In this example we ask at which pressure the change in volume per atom of CoSb6Te2 (P-62m) reaches -5.99 %, within 0.20 %. We answer the question with calculations using LDA in VASP 6.6.1. The calculations can be carried out only at the following settings: 1, 2, 3 and 4 GPa.

A first calculation is made at 2 GPa. The result is -3.32 %.

We are above the target, and from one result we cannot yet tell the direction. We therefore calculate at 1 GPa as well, with the result -1.76 %.

A linear estimate from the last two runs places the target near 3.7 GPa. The closest setting we can use is 4 GPa, and there the result is -6.01 %.

The value agrees with the target of -5.99 % within the tolerance, which concludes the search after three runs.

Each run mentioned in this section appears in the table below, in chronological order.

| pressure (GPa) | change in volume (%) |
|---|---|
| 2 | -3.32 |
| 1 | -1.76 |
| 4 | -6.01 |